Our aim was to find a candidate among 11 crystals that contain aluminium with a Young's modulus within 9 GPa of 248 GPa. The calculations were done one crystal at a time in VASP 6.6.1 with PBEsol.

From earlier calculations we already know the formation energy for every candidate. These values are shown here:

\begin{tabular}{lr}
\hline
candidate & formation energy (eV/atom) \\
\hline
Al3NiRu2 (P-3m1) & -0.708 \\
TaAl5CuW (P4/mmm) & -0.152 \\
Al3InSb2As2 (P-4m2) & -0.193 \\
VAl (Cmmm) & -0.216 \\
MgTiAl2N4 (P-6m2) & -1.204 \\
Al4Sb3As (I-42m) & -0.179 \\
InAlN2 (Pmc2\_1) & -0.741 \\
AlIn3Sb2P2 (Cmm2) & -0.129 \\
Al3GaIn2Sb6 (P3m1) & -0.074 \\
Sc2AlGaO6 (P-6m2) & -3.087 \\
LuScAl2O6 (Fm-3m) & -3.133 \\
\hline
\end{tabular}

Our choice was guided by earlier results for crystals that contain aluminium, where those with a higher formation energy mostly have a lower Young's modulus.

For LuScAl2O6, our first candidate, we get a Young's modulus of 356 GPa.

The value is above the target, so we picked MgTiAl2N4, which has a higher formation energy (−1.204 eV/atom). Its result is 218 GPa.

This is lower than we want, so we went to Sc2AlGaO6, whose formation energy of −3.087 eV/atom is lower. We get 246 GPa.

This crystal fits the target of 248 GPa, and the search ends after three runs.